This section finds the pressure at which Sr2CaCu2Bi2O8 (I4/mmm) has a lattice parameter c of 30.42 Å, within 0.04 Å. The runs use PBE+D3(BJ) in the unnamed code. The calculations cover only the settings 0, 1.5, 3 and 4.5 GPa.

At 0 GPa, the first run gives 30.97 Å. The next run uses 3 GPa and gives 30.42 Å. This choice follows from the last result, which was too high, and from the fact that pressure usually shortens the lattice parameters. This lies close enough to the target of 30.42 Å. The search stops after two runs.